Goal: a band gap of 2.548 eV for ScAlInN3 (P3m1), within 0.010 eV, by choice of strain along [0001] under uniaxial stress. The runs are done with HSE03 in VASP 6.6.1. The crystal structures were relaxed with PBEsol before these calculations. The calculations can be set up for the following settings and no others: 0, +1, +2 and +3 %.

The first run, at 0 %, gives 2.697 eV.

The first result, taken at an end of the range, was too high. This leaves only one direction open. Running with +2 % gives 2.547 eV.

The result lies within the tolerance, and the target of 2.548 eV is met after two runs.

The exact value 2.548 eV would lie at about +1.99 %, interpolating between the runs.